# Which strain along [111] under uniaxial stress gives LiTi4CuS8 (F-43m) the uniaxial stress we want

At what strain along [111] under uniaxial stress does the uniaxial stress of LiTi4CuS8 (F-43m) come to -0.902 GPa (within 0.200 GPa)? To find out, we ran r2SCAN calculations in the unnamed plane-wave code. Only a fixed set of settings is available for runs, namely -2, -1, +1 and +2 %.

The first result, at -2 %, is -2.015 GPa. The value so far is too low. Since more stretching needs more tensile stress, the next setting to try is +1 %, and it gives 1.023 GPa.

A linear estimate from the last two runs gives about -0.9 %. The nearest setting we can use is -1 %, and it gives -1.010 GPa. That lands within the tolerance, so we are done after three runs.

For reference, this is the full list of runs, oldest first:

| strain (%) | uniaxial stress (GPa) |
|---|---|
| -2 | -2.015 |
| 1 | 1.023 |
| -1 | -1.010 |